**Screening crystals that contain indium by maximum zone-centre phonon frequency without LO shift**

Which of 13 crystals that contain indium has a maximum zone-centre phonon frequency without LO shift of 504.0 cm⁻¹, within 20.0 cm⁻¹? The maximum zone-centre phonon frequency without LO shift is calculated with MACE-MPA-0 in MACE, one candidate at a time.

Earlier calculations give the bulk modulus of each candidate:

```
candidate    structure  bulk modulus (GPa)
In3Au3Sb2         Pmm2                52.1
Sc3Ga2InN6          Cm               194.7
GaInAu2O4         C2/m               111.6
LiIn2Cu3         P-6m2                53.6
InNi2AuSb         P3m1               105.8
In5P4N             R3m                71.3
TiInO3             R3c               156.5
InAlN2          P4/mmm               217.4
Mg3InB           Pm-3m                56.1
AlInAsP           Pmm2                73.4
Ga3In4As5P2        R3m                55.4
Ga4InSb5           I-4                47.4
In5As4P           Imm2                56.1
```

Among crystals that contain indium, a higher bulk modulus mostly goes with a higher maximum zone-centre phonon frequency without LO shift, as earlier results show. The search uses this to pick candidates.

The first candidate is In3Au3Sb2, with a maximum zone-centre phonon frequency without LO shift of 154.8 cm⁻¹.

Too low, so we move to a higher bulk modulus. For Sc3Ga2InN6, with 194.7 GPa, the result is 589.1 cm⁻¹.

The linear estimate from the last two results places the target near a bulk modulus of 166.8 GPa. The closest candidate left is TiInO3 (156.5 GPa), which yields 578.8 cm⁻¹.

The result is too high. With a lower bulk modulus of 111.6 GPa, GaInAu2O4 is next and gives 541.0 cm⁻¹.

From a straight line through the two latest results, the target lies at a bulk modulus of roughly 67.7 GPa. We take In5P4N, with 71.3 GPa, and obtain 509.7 cm⁻¹.

This crystal is the one sought, and the search ends.